# Finding the biaxial strain in the (001) plane at which SrTiO3 (cubic perovskite) reaches a chosen mean nearest-neighbour distance

For SrTiO3 (cubic perovskite), the task is to find the biaxial strain in the (001) plane at which the mean nearest-neighbour distance comes to 2.121 Å, give or take 0.001 Å. The runs were done with PET-MAD-S 1.6 in UPET. One thing to be aware of is that the setting cannot be varied freely. Runs are possible at -1, 0, +1 and +2 % and at no other values.

A first run at 0 % gives 2.115 Å. The current result is too low, and stretching a crystal usually moves its atoms apart. Putting those two together, the next setting to try was +2 %. It gave 2.124 Å. If the value changed linearly, the target would be reached near +1.3 %. So the next run is at +1 %, the nearest setting available, giving 2.119 Å. No setting hits the target. The results for +1 % and +2 %, which are neighbours in the range, bracket 2.121 Å, but neither is within the tolerance. The closer of the two is +1 %, at 2.119 Å. A straight line between them reaches 2.121 Å at about +1.4 %.